Search for B3AsP2 (I-4m2): at what strain along [100] under uniaxial stress is the uniaxial stress equal to -1.90 GPa, within 0.40 GPa? Each run is an r2SCAN calculation in VASP. Runs are available only at -1, -0.5, +0.5 and +1 %.

At +1 %, the first run gives 3.64 GPa. So far the value is too high. The search moves to -0.5 % because more stretching needs more tensile stress. Result: -1.90 GPa. That is close enough to -1.90 GPa. Search done after two runs.